## Screening crystals of space group P-6 that contain nitrogen by elastic constant C11

Using SevenNet-l3i5 in SevenNet 0.13.0, I calculated the elastic constant C11 for one candidate at a time, to find which of 9 crystals of space group P-6 that contain nitrogen reaches 386.2 GPa within 10.0 GPa.

For each candidate, the formation energy has been calculated previously and is given in the following table.

```
candidate	formation energy (eV/atom)
Na3Ga2Tl3N6	0.375
Ta3Al3N8	-1.084
ZrNbN2	-1.255
Nb3Al3N8	-0.943
Al3P3N8	-0.780
ZrTaN2	-1.328
Na3Sc3Ga2N6	-0.577
NbAlN2	-0.817
Na3Ga2In3N6	0.149
```

Among crystals of space group P-6 that contain nitrogen, a higher formation energy has mostly gone together with a lower elastic constant C11 in earlier results, and this guided the search.

I began with Al3P3N8, whose elastic constant C11 came out as 306.5 GPa. The result being too low, the next candidate was Ta3Al3N8, which has a lower formation energy (−1.084 eV/atom). It gave 159.6 GPa. This went against the rule of thumb: with Ta3Al3N8, the value moved further from the target. Evidently the formation energy is not the only factor, and I continued. As the value was too low, I moved to ZrTaN2, whose formation energy of −1.328 eV/atom is lower. It gave 404.4 GPa. Joining the last two results by a straight line suggests a formation energy of about −1.310 eV/atom. I took ZrNbN2 (−1.255 eV/atom), the nearest of those left, and obtained 390.6 GPa. This crystal is therefore the one sought, found after four runs.